Choosing among films that contain palladium by their net spin moments per atom

We search 16 films that contain palladium for a net spin moment per atom of 0.902 μB, allowing 0.060 μB. The candidates are calculated one after another with PBEsol, using Quantum ESPRESSO. The table below lists the density of states near the Fermi level of every candidate, taken from earlier calculations.

| candidate | crystal structure | film | DOS within 0.2 eV of the Fermi level (states/eV per atom) |
|---|---|---|---|
| NiPd(001) | C2/m | 13.0 Å | 1.558 |
| CoPd(11-20) | – | 8 Å, Pd at the surface | 1.159 |
| Co3Pd(100) | Imm2 | 5.1 Å | 1.249 |
| NiPd3(001) | C2/c | 6.6 Å | 1.767 |
| Ni2Pd(11-20) | CdI2 type | 5.2 Å | 1.875 |
| CrPdSb2(10-10) | P-3m1 | 3.5 Å | 0.658 |
| CoNiPd(11-20) | P3m1 | 3.9 Å | 1.387 |
| Mn3AuPd2(010) | Cmmm | 18.1 Å | 0.661 |
| Fe2CoPd(001) | Cmcm | 6.1 Å | 0.981 |
| FePd3(111) | Cu3Au type | 4.4 Å | 1.004 |
| FeNi4Pd2(100) | C2/m | 8.5 Å | 1.343 |
| MnPdTe2(10-10) | P-3m1 | 3.6 Å | 0.629 |
| Mn2Ni3Pd(100) | – | 8 Å, Mn at the surface | 0.876 |
| CoNiPd2(110) | Pmmm | 8.5 Å | 1.405 |
| Co6Pd(100) | C2/m | 11.7 Å | 1.177 |
| Ni3Pd(110) | Pmmm | 6.2 Å | 1.790 |

The choice is guided by earlier results for films that contain palladium, in which a higher density of states near the Fermi level mostly comes with a smaller net spin moment per atom. First, FePd3(111) is calculated. The result is 1.042 μB. The result is above the target. We therefore turn to a crystal with a higher density of states near the Fermi level, namely CoPd(11-20) (1.159 states/eV per atom), and obtain 1.131 μB. For CoPd(11-20), the value went the wrong way, contrary to the rule of thumb. The density of states near the Fermi level clearly does not decide everything, and we go on. Since the value is too high, we choose FeNi4Pd2(100), whose density of states near the Fermi level is higher, at 1.343 states/eV per atom. Its result is 0.930 μB. Since this result lies within the tolerance, this crystal is the one sought.